The aim is to find, among 10 crystals that contain nickel, one with a shear modulus of 92 GPa, within 1 GPa. Candidates are calculated one by one with MEAM in LAMMPS 22 Jul 2025. The table lists the volume per atom for each candidate, taken from earlier calculations.

| candidate | volume per atom (Å³) |
|---|---|
| Fe5Ni (R-3m) | 13.6 |
| Fe3Co2Ni7 (P2/m) | 11.2 |
| Al2CoNi (Pmma) | 11.9 |
| CoNi2 (CdI2 type) | 11.0 |
| Ni3Pd (Cmmm) | 12.1 |
| MnFe2Ni5 (C222) | 11.4 |
| Mn3Co2Ni7 (P2/m) | 11.3 |
| Mn2CoNi5 (Pmmm) | 11.3 |
| Ni5Pd (C2/m) | 11.7 |
| MnFe2Co8Ni (Cmm2) | 11.3 |

Earlier results for crystals that contain nickel show that a larger volume per atom mostly goes with a lower shear modulus. This guides the choice. First calculated is Fe5Ni: 26 GPa. Too low, so the search moves to a smaller volume per atom and takes CoNi2 (11.0 Å³), which yields 93 GPa. This crystal fits the target, and no further candidates are needed.